The biaxial strain in the (010) plane that gives Li2PNO2 (Cmc2_1) a chosen maximum zone-centre phonon frequency without LO shift

For Li2PNO2 (Cmc2_1), the maximum zone-centre phonon frequency without LO shift depends on biaxial strain in the (010) plane. The aim is a value of 1079.76 cm⁻¹, within 1.00 cm⁻¹. The calculations are done with r2SCAN in the unnamed code. The settings at which a calculation may be performed are restricted to 0, +1, +2 and +3 %.

The search begins at 0 %. There the value is 1108.82 cm⁻¹. The first value was too high. It came from a setting at the end of the range. Every other setting lies on the same side. We try +1 % and get 1098.74 cm⁻¹. A straight line through the last two runs reaches the target at about +2.9 %. The nearest available setting is +3 %. It gives 1079.73 cm⁻¹. The value is close enough to the target. No further runs are needed.